### Tuning the lattice parameter b of AlB4N5 (Cm) by pressure

This protocol describes a search for the pressure at which the lattice parameter b of AlB4N5 (Cm) equals 2.587 Å within 0.001 Å. All runs use rev-vdW-DF2 in VASP 6.6.1. In this protocol, the allowed settings are fixed to 0, 4, 8 and 12 GPa. Intermediate settings cannot be run.

We begin with 0 GPa, which yields 2.605 Å. Known from physics: pressure usually shortens the lattice parameters. With the current value too high, the search moves to 8 GPa and obtains 2.587 Å. This lies within the tolerance around the target of 2.587 Å, so the search ends after two runs.